# The band gap of WMoPb2O8 (I-4) as a function of biaxial strain in the (100) plane, and where it meets the target

The aim here is a band gap of 3.02 eV for WMoPb2O8 (I-4), accurate to 0.01 eV, and the setting to vary is the biaxial strain in the (100) plane. All runs use PBE in VASP. The calculations are limited to a fixed set of settings, namely -1.5, 0, +1.5 and +3 %, and no values in between are available.

A first run at 0 % yields 2.98 eV. We are too low, but one run does not show which direction raises the value. A second run at +1.5 % gives 3.02 eV. That lies within the tolerance of the target, so the search ends here.